For NaGe5 (P-42_1m), we look for the strain along [110] under uniaxial stress that gives a transverse strain of −0.351 % within 0.040 %. The transverse strain is calculated with LDA, using VASP. For this question, the set of allowed settings is fixed: -2, -1, +1 and +2 %.

The first setting tried is +1 %, which gives −0.169 %.
The next run uses +2 % and gives −0.337 %. This choice follows from two facts: the value so far is too high, and a crystal that is stretched in one direction usually shrinks across it.
The value is close enough to the target of −0.351 %, so no further run is needed.